At what biaxial strain in the (001) plane does the minimum direct gap of SiO2 (I-42d) come to 5.816 eV, give or take 0.006 eV? This search answers the question with PBEsol calculations run in VASP. Runs are available at -1, 0, +1 and +2 % and at no other settings.

Starting at 0 %, we get a result of 5.779 eV. This is too low. With a single run we cannot tell which direction to move, so a second run is made at +2 %. It gives 5.694 eV. Drawing a straight line through the last two points puts the target near -0.9 %. We run the closest available setting, -1 %, and obtain 5.819 eV. The result is close enough to the target of 5.816 eV, and no further runs are needed.